For MgO (rock salt), we seek the share of O replaced by Se that yields a lattice parameter a of 4.4700 Å to within 0.0900 Å, by means of PBEsol calculations in GPAW. No settings other than 0, 25, 75 and 100 % were included in the calculations.

An initial run at 100 % yields 5.4505 Å. With the extreme setting yielding an excessive value in the first run, the remaining candidates all lie on a single side. The subsequent calculation at 25 % returns 4.6509 Å. A straight line through the last two runs reaches the target at approximately 8 %. The nearest available setting, 0 %, gives 4.2180 Å. The search terminates without success. The settings 0 % and 25 %, which are neighbours in the available range, bracket 4.4700 Å without either meeting the tolerance. Of these, 25 % comes closest, with 4.6509 Å, and linear interpolation suggests approximately 15 %.